**A search of crystals of space group P-1 for a prescribed minimum optical phonon frequency**

This entry searches 12 crystals of space group P-1 for a minimum optical phonon frequency of 127.28 cm⁻¹, allowing a deviation of 8.00 cm⁻¹. Each candidate is calculated separately with PET-OMAD-S in UPET.

The mean nearest-neighbour distance of each candidate, known from earlier calculations, is listed in the table below.

| candidate | mean nearest-neighbour distance (Å) |
|---|---|
| RuAs4 | 2.43 |
| V2AlGaO8 | 1.79 |
| HfWO4 | 2.04 |
| La3SiI5 | 2.99 |
| SrC2 | 1.76 |
| La3GeI5 | 3.03 |
| V2GaBiO8 | 1.81 |
| CaC2 | 1.69 |
| RuSb4 | 2.62 |
| WSe3 | 2.45 |
| CuIr | 2.42 |
| TaVSe5 | 2.44 |

The choice follows a trend seen in earlier results for crystals of space group P-1, in which a larger mean nearest-neighbour distance mostly goes with a lower minimum optical phonon frequency. The first calculation concerns La3SiI5, and the result is 14.94 cm⁻¹. The value lies below the target. The search therefore turns to CuIr, whose mean nearest-neighbour distance of 2.42 Å is smaller, and obtains 31.24 cm⁻¹. Since the value is too low, V2GaBiO8 is calculated next, its mean nearest-neighbour distance (1.81 Å) being smaller. The result is 57.86 cm⁻¹. A smaller mean nearest-neighbour distance is called for, as the last value was too low. For SrC2, with a mean nearest-neighbour distance of 1.76 Å, the calculation gives 210.19 cm⁻¹. A larger mean nearest-neighbour distance is called for, as the last value was too high. For V2AlGaO8, with a mean nearest-neighbour distance of 1.79 Å, the calculation gives 122.04 cm⁻¹. This crystal is the one sought, and the search concludes after five runs.